**Tuning the strain along [0001] under uniaxial stress to reach a chosen minimum direct gap in SiC (wurtzite)**

Which strain along [0001] under uniaxial stress brings the minimum direct gap of SiC (wurtzite) to 4.38 eV? We accept anything within 0.01 eV. To find out, we run rSCAN in Quantum ESPRESSO. Before these calculations, the crystal structures had been relaxed. The method for that was r2SCAN. The catch is that runs exist for -1.5, -1, -0.5 and 0 % and for nothing in between.

The first run is at -0.5 %. It gives 4.42 eV.

We are above the target. To learn which way to move, we run at 0 %. The result is 4.45 eV.

Draw a straight line through the last two runs. It hits the target at about -1.17 %. The nearest setting we can use is -1 %, and it gives 4.38 eV.

This is close enough. The run at -1 % gives 4.38 eV. The search needed three runs.